This search covers 11 crystals that contain lutetium. The goal is a band gap of 1.36 eV within 0.20 eV, and candidates are calculated one after another using rSCAN in VASP 6.6.1. Structural relaxation was done separately, with r2SCAN, ahead of the calculations reported here.

Each candidate's mean atomic mass is known beforehand and appears in the table below.

```
candidate          mean atomic mass (u)
LuYSi2O7 (C2)                     39.28
LuYSc2Ta4O16 (C2)                 55.57
LuAlO3 (Cm)                       49.99
LuScTa2O8 (Cm)                    59.15
LuInSi2O7 (C2)                    41.63
LuVS4 (I4_1/amd)                  59.03
LuScTa2O8 (C2)                    59.15
LaLuBiP (R3m)                    138.46
LuNb2AlO8 (Cm)                    42.98
LuScSi2O7 (C2)                    35.28
LuZrNO2 (Pmma)                    62.44
```

For crystals that contain lutetium, previous results indicate that the band gap mostly falls as the mean atomic mass rises: a higher mean atomic mass tends to mean a smaller band gap. The choice of candidate follows this trend. The calculation for LaLuBiP, our first candidate, returns 0.00 eV. That is below the target, so the next candidate should have a lower mean atomic mass: LuZrNO2, whose mean atomic mass is 62.44 u. It gives 1.43 eV. This is close enough to the target, and the search among the candidates ends here after two runs.